CoNiSiGe (Pmm2): finding the strain along [001] under uniaxial stress that gives the wanted mean nearest-neighbour distance

We look for the strain along [001] under uniaxial stress at which the mean nearest-neighbour distance of CoNiSiGe (Pmm2) reaches 2.3722 Å, within 0.0010 Å, and answer this with PBEsol calculations in VASP 6.6.1. At present the workflow accepts just the settings 0, +0.8, +1.6 and +2.4 %.

Our first run uses +0.8 % and returns 2.3639 Å. The last run leaves the value too low. It is known that stretching a crystal usually moves its atoms apart. Accordingly, the next run takes +2.4 %, giving 2.3725 Å. The value is close enough to 2.3722 Å, so no further runs follow.